### Search over biaxial strain in the (0001) plane for the volume per atom of LiGaGe (P6_3mc)

LiGaGe (P6_3mc), volume per atom. Want 17.777 Å³, within 0.060 Å³. Will scan biaxial strain in the (0001) plane. rSCAN calculations in GPAW. We can compute at -2, -1, 0, +1 and +2 % and at no other settings.

Run 1, at 0 %, gives 17.215 Å³. +1 % is next, because stretching a crystal usually gives it more volume and the value so far is too low. It gives 17.513 Å³. A line through the last two points hits the target near +1.9 %. Closest option is +2 %. Got 17.817 Å³. This is within the tolerance of the target. The search ends.

The runs above, listed in order:

| strain (%) | volume per atom (Å³) |
|---|---|
| 0 | 17.215 |
| 1 | 17.513 |
| 2 | 17.817 |